Using PET-OMAD-S in UPET, I looked for the thickness of a film with (100) faces at which the surface energy of TiTaSi4 (Amm2) equals 2.11 J/m² to within 0.01 J/m². Only the following settings could be computed: 3.5, 5.3, 7.1 and 8.8 Å.

I began with 3.5 Å, which gives 2.16 J/m². At the edge of the available range, the first setting gives a value above the target. The search is thus restricted to one side. Setting 7.1 Å is tried next and yields 2.02 J/m². The target falls somewhere between 3.5 Å and 7.1 Å. At 5.3 Å, between the two, I get 2.11 J/m². That is close enough to the target of 2.11 J/m², so the search ends after three runs.